## Search over biaxial strain in the (111) plane for a target mean nearest-neighbour distance in CsI (rock salt)

Calculations with PET-MAD-S 1.6+D3(BJ) in UPET are used to find the biaxial strain in the (111) plane at which the mean nearest-neighbour distance of CsI (rock salt) equals 3.8435 Å to within 0.0010 Å. The available settings are limited to 0, +1, +2 and +3 %, and no runs are possible in between.

Run 1 at +1 %: 3.8508 Å. The result so far is too high, and stretching a crystal usually moves its atoms apart. On that basis the search continues with 0 %, which returns 3.8428 Å. This is within tolerance of the target, and the search ends. An interpolation between the runs places exactly 3.8435 Å at about +0.09 %.